## Locating a chosen Young's modulus among crystals of space group Imm2

Among 11 crystals of space group Imm2, we look for one whose Young's modulus comes to 41.4 GPa, allowing 2.0 GPa. The Young's modulus is obtained with Stillinger-Weber in LAMMPS, candidate by candidate.

Values of the volume per atom, known from earlier calculations, are available for all candidates and are gathered below.

```
candidate	volume per atom (Å³)
Zn2Hg3Te5	31.4
CdHg2Te2S	30.6
Cd4HgS5	24.9
Cd2HgSeS2	25.9
Cd3SeS2	25.8
Cd4HgTe4Se	32.7
Hg5Te2Se2S	29.6
ZnCdHgS3	23.1
Hg5Te4S	31.7
Cd4HgSe5	27.8
Cd4HgTe5	33.9
```

For crystals of space group Imm2, earlier results link a larger volume per atom to a lower Young's modulus in most cases. The choice of the next candidate follows this rule.

We begin with CdHg2Te2S, which gives 49.1 GPa. Since the value exceeds the target, the search moves to Hg5Te4S, whose volume per atom of 31.7 Å³ is larger. Its result is 40.5 GPa. Since this falls within the tolerance, the search is complete and this crystal is the answer.